This entry seeks the strain along [001] under uniaxial stress at which YGaN2 (P-4m2) has a volume per atom of 14.491 Å³. A deviation of 0.006 Å³ is accepted. The runs use PET-OMAD-S in UPET. Each run must use one of the settings -1.5, -0.75, 0, +0.75 and +1.5 %.

The first run, at +0.75 %, gives 14.462 Å³. It is known that stretching a crystal usually gives it more volume. The value reached so far is too low. The next run therefore uses +1.5 %. Its result is 14.494 Å³. The result matches the target of 14.491 Å³ within the tolerance. The search stops after two runs. By interpolation, the value of 14.491 Å³ lies at about +1.430 %.